**Finding the thickness of a film with (11-20) faces at which AlBPN (P3m1) reaches the wanted band gap**

We want to know at which thickness of a film with (11-20) faces the band gap of AlBPN (P3m1) comes to 1.557 eV, give or take 0.020 eV. The calculations were done with PBEsol in VASP. The crystal structures were relaxed beforehand with a different method, r2SCAN. I should say that runs are possible at 6.3, 7.9, 9.5 and 11.1 Å and at nothing in between.

The first run was at 11.1 Å, with a result of 1.484 eV. Next comes 9.5 Å, with a result of 1.553 eV. The reason for this choice is that the first run, at an end of the available settings, gave a value that was too low, which leaves only one side open. That meets the target within the tolerance, so there was no need to go further. In all, the search used two runs.